At what share of Ti replaced by Nb does TiH2 (fluorite) reach a Grüneisen parameter of 1.01, to within 0.01? Calculations with PBEsol in VASP can settle this. You can't pick an arbitrary value here. Runs are possible only at 25, 50, 75 and 100 %.

The run at 100 % is the starting point, and it yields 1.20. Too high on the first try, and that try was already at one end of the range. So the remaining candidates all lie on one side, and the next run uses 75 %, giving 1.14. A straight line through the last two runs reaches the target at about 21 %. The nearest available setting is 25 %, which gives 1.01. That is within the tolerance, so the search stops here.